The task is to find the share of Zr replaced by Hf that brings the volume per atom of ZrPtGe (half-Heusler) to 19.61 Å³, within 0.02 Å³. Each run is a PET-OMat-S calculation in UPET. Runs are available only at 0, 25, 50, 75 and 100 %.

The starting point is 50 %. There the value is 19.76 Å³.
This value is too high. One run does not show which way to go. So a second run is made at 25 %, and it gives 19.83 Å³.
The value moved away from the target. We switch to the other side, at 75 %, which gives 19.68 Å³.
Fitting a straight line to the last two runs gives about 98 %. So the next run is at 100 %. It gives 19.61 Å³.
This meets the target within the tolerance. The search took four runs.

Here is the full list of runs, in the order in which they were made.

| share replaced (%) | volume per atom (Å³) |
|---|---|
| 50 | 19.76 |
| 25 | 19.83 |
| 75 | 19.68 |
| 100 | 19.61 |